For 12 point defects in crystals that contain sulfur, the aim was to find one with a change in volume per atom of 2.55 %, within 0.20 %. The change in volume per atom was obtained one candidate at a time, with PET-OMat-S+D3(BJ) in UPET 0.3.1.

The distance to the site's neighbours of each candidate is known from earlier calculations and is listed below.

| candidate | crystal structure | defect | mean distance to neighbours (Å) |
|---|---|---|---|
| W4Te3S5 | P3m1 | Mo-doped, cell of 36 atoms | 2.432 |
| PtSnSe2S2 | P3m1 | Al-doped, cell of 24 atoms | 2.517 |
| Mo4Se3S5 | Cm | 12.5% Sc | 2.523 |
| AlPS4 | I222 | 6.25% I | 2.764 |
| WMoTe2S2 | P3m1 | 8.33% Br | 2.680 |
| ZnIn2S4 | I-4 | 10% Sn | 2.438 |
| In4Se3S | P3m1 | Cd-doped, cell of 32 atoms | 2.685 |
| HfSnS4 | P-3m1 | Nb-doped, cell of 24 atoms | 2.504 |
| Mg4Te3S | P3m1 | Sb-doped, cell of 32 atoms | 2.721 |
| Hf2TiS6 | P-3m1 | 25% In | 2.597 |
| ZrHf2Se3S3 | P3m1 | V-doped, cell of 36 atoms | 2.485 |
| Lu4S5O | C2 | 20% As | 2.844 |

The candidates were chosen with the help of earlier results for point defects in crystals that contain sulfur, in which a larger distance to the site's neighbours mostly goes together with a larger change in volume per atom.

The first candidate taken was Al-doped PtSnSe2S2, and its change in volume per atom came out as -2.84 %. To bring the result up, Lu4S5O with 20% As was taken next, as its distance to the site's neighbours of 2.844 Å is larger. It gave 2.43 %. The tolerance is met, so this is the crystal that was being looked for.